### Tuning the mean nearest-neighbour distance of ReMoS4 (single layer) by biaxial strain in its plane

This study addressed the biaxial strain in its plane required for a mean nearest-neighbour distance of 2.3845 Å in ReMoS4 (single layer), within 0.0008 Å. The mean nearest-neighbour distance was calculated with PET-OMAD-S using UPET 0.3.1. Only the settings 0, +1, +2 and +4 % were available for the calculations.

The search began at +1 %, which gave 2.3812 Å. The result was too low, so the next setting was taken on the side indicated by the relation that stretching a crystal usually moves its atoms apart. +2 % was then calculated, giving 2.3849 Å. This met the target of 2.3845 Å within the tolerance, completing the search after two runs.